At what share of Ge replaced by Si does the maximum zone-centre vibration frequency of Ge (diamond) come to 458.39 cm⁻¹? A result within 6.00 cm⁻¹ is accepted, and each run is made with PBE in VASP 6.6.1. It is assumed that runs are possible at 37.5, 62.5, 87.5 and 100 % and at no other settings.

A first run is made at 100 %, and a value of 502.65 cm⁻¹ is obtained.

The first run is made at an extreme setting and yields a value that is too high. The remaining settings all lie on one side of it, so 62.5 % is chosen next. The result is 455.46 cm⁻¹.

This value is accepted, as it lies within the tolerance of the target.

By interpolation between the runs, a value of exactly 458.39 cm⁻¹ is estimated at approximately 64.8 %.